A search among crystals of two elements for a target Young's modulus

The aim is to identify which of 12 crystals of two elements has a Young's modulus of 128.46 GPa, to within 10.00 GPa. The Young's modulus is calculated with PBEsol in the unnamed code, one candidate at a time. The following table lists the volume per atom of the candidates, taken from earlier calculations.

```json
[
  {"candidate": "GaP (wurtzite)", "volume per atom (Å³)": 20.10},
  {"candidate": "InNi3 (I4/mmm)", "volume per atom (Å³)": 12.47},
  {"candidate": "CoCu2 (I4/mmm)", "volume per atom (Å³)": 11.03},
  {"candidate": "BaPd5 (P6/mmm)", "volume per atom (Å³)": 18.70},
  {"candidate": "TaRh3 (Cu3Au type)", "volume per atom (Å³)": 14.22},
  {"candidate": "Fe7Ru (P-6m2)", "volume per atom (Å³)": 10.31},
  {"candidate": "Sn4S5 (I4/m)", "volume per atom (Å³)": 23.82},
  {"candidate": "Ni3N4 (Fd-3m)", "volume per atom (Å³)": 8.75},
  {"candidate": "Nb3W5 (Im-3m)", "volume per atom (Å³)": 16.27},
  {"candidate": "AcN (wurtzite)", "volume per atom (Å³)": 24.24},
  {"candidate": "TiMo8 (I4/mmm)", "volume per atom (Å³)": 15.30},
  {"candidate": "TiMo3 (P2/m)", "volume per atom (Å³)": 15.26}
]
```

For crystals of two elements, previous results suggest that the volume per atom and the Young's modulus tend to move in opposite directions: those with a larger volume per atom mostly have a lower Young's modulus. This serves as a guide in the present search.

For TiMo3, the first crystal considered, the Young's modulus comes out as 238.72 GPa. The result is above the target, which points to a crystal with a larger volume per atom. For BaPd5, with a volume per atom of 18.70 Å³, the value obtained is 130.79 GPa. The result matches the target of 128.46 GPa within the tolerance, so this crystal is identified as the one sought.